# Ag2Pt3 (C2/m): adjusting share of Ag replaced by Cd to reach a set density of states near the Fermi level

This search aimed to find the share of Ag replaced by Cd that brings the density of states near the Fermi level of Ag2Pt3 (C2/m) to 0.879 states/eV per atom, within 0.007 states/eV per atom. All runs used PBEsol in VASP 6.6.1. Calculations could be set up at 0, 8.33, 12.5 and 25 % and at no other settings.

The search began at 25 %. The result was 0.749 states/eV per atom.

After the first run at the end of the range gave too low a value, the only settings left were on one side of it. We ran 8.33 % next. The result was 0.847 states/eV per atom.

A straight line through the last two runs reached the target at about 2.9 %. The nearest available setting was 0 %, which gave 0.882 states/eV per atom.

This was within the tolerance, so the search ended after three runs.